To answer at which biaxial strain in the (0001) plane the density of states near the Fermi level of HfW3C2 (P6_3/mmc) reaches 0.750 states/eV per atom within 0.005 states/eV per atom, runs with WC in GPAW are carried out. Within this work, runs are possible at -2, -1, 0, +1 and +2 % and at no other settings.

Starting at +2 %, the calculation gives 0.773 states/eV per atom. A value that is too high at an end of the range leaves just one direction to go. So the search moves to +1 %. This run gives 0.751 states/eV per atom. Since this result is close enough to the target of 0.750 states/eV per atom, the search ends.